# Adjusting share of Ti replaced by Zr to set the volume per atom of HfTiO (P2/m)

The aim is to find the share of Ti replaced by Zr at which the volume per atom of HfTiO (P2/m) equals 14.27 Å³ to within 0.09 Å³. Calculations were performed with r2SCAN in VASP. Calculations are available only at 0, 25, 50, 75 and 100 %.

The search starts at 75 %, with a result of 15.15 Å³. Since the result exceeds the target and one run does not indicate the direction, a second calculation was made at 25 %. It yields 14.21 Å³.

This value lies within the tolerance of the target, and the search stops here. Interpolation between the runs places exactly 14.27 Å³ at about 28.2 %.